The aim is to find the biaxial strain in the (0001) plane that brings the density of Ta2VN3 (P-6) to 11.868 g/cm³, to within 0.020 g/cm³. Calculations use PET-OMat-S in UPET 0.3.1. The available settings are -2.25, -1.5, -0.75 and 0 %, and runs are limited to these.

A first run at 0 % returns 11.620 g/cm³. So far the result is too low. Given that stretching a crystal usually lowers its density, -0.75 % is the natural next step, and it gives 11.745 g/cm³.

Linearly, the last two runs point to about -1.49 %. Running at -1.5 %, the nearest available, yields 11.873 g/cm³. The target of 11.868 g/cm³ is thus met within the tolerance after three runs.